Finding the pressure that gives CsCuCl3 (P6_3/mmc) the wanted volume per atom

Using PBE in VASP, we look for the pressure at which CsCuCl3 (P6_3/mmc) reaches a volume per atom of 26.570 Å³, allowing 0.100 Å³ either way. The available settings are 0, 0.5, 1, 1.5 and 2 GPa, and no others can be run.

We start at 0.5 GPa and get 27.295 Å³.

We know that pressure lowers the volume per atom. With the current value too high, that points toward 1 GPa, which comes out at 26.570 Å³. This is close enough to the target of 26.570 Å³, which ends the search after two runs.